# The transverse speed of sound of crystals of space group P4/nmm that contain cobalt: a targeted screening

Which of 9 crystals of space group P4/nmm that contain cobalt has a transverse speed of sound of 3.523 km/s, within 0.050 km/s? We calculate the transverse speed of sound one candidate at a time with MACE-MPA-0 in MACE.

The candidates and their volumes per atom, known from earlier calculations, are listed below.

<table>
<tr><th>candidate</th><th>volume per atom (Å³)</th></tr>
<tr><td>CoAg</td><td>14.677</td></tr>
<tr><td>ThCo2As2</td><td>16.396</td></tr>
<tr><td>Ta4Co2WMo</td><td>15.618</td></tr>
<tr><td>CdCoAs</td><td>16.960</td></tr>
<tr><td>Co2Ni</td><td>10.921</td></tr>
<tr><td>CoCu</td><td>11.526</td></tr>
<tr><td>CoRh</td><td>12.797</td></tr>
<tr><td>AlGaFe2Co4</td><td>11.750</td></tr>
<tr><td>ZrCoGe2</td><td>16.215</td></tr>
</table>

Earlier results for crystals of space group P4/nmm that contain cobalt show that those with a larger volume per atom mostly have a lower transverse speed of sound, and this guided the choice of candidates. The first candidate is Ta4Co2WMo, whose transverse speed of sound comes out as 2.427 km/s. With the result too low, the search moves to CoRh, whose volume per atom of 12.797 Å³ is smaller, and obtains 3.321 km/s. A straight line through the last two results puts the target at a volume per atom of about 12.160 Å³. Of the remaining candidates, AlGaFe2Co4 comes closest (11.750 Å³), and it gives 3.522 km/s. Since this result lies within the tolerance, the crystal is the one sought, and no further candidates were needed.